At which strain along [010] under uniaxial stress does the minimum direct gap of Sb4Se3S3 (Pm) reach 0.957 eV, within 0.005 eV? Calculations with LDA in SIESTA answer this. The crystal structures had been relaxed with r2SCAN+D3(BJ) before these calculations. Runs can only be done at -0.5, 0, +0.5 and +1 %. Nothing in between is available.

A first run at +1 % gives a value of 0.866 eV. Run 1 was at an end of the available range. The value was too low. The search continues on the one remaining side. Setting +0.5 % gives 0.900 eV. From a linear estimate through the last two points, the target lies near -0.34 %. The closest available setting, -0.5 %, yields 0.957 eV. The target of 0.957 eV is met within the tolerance, and the search finishes after three runs.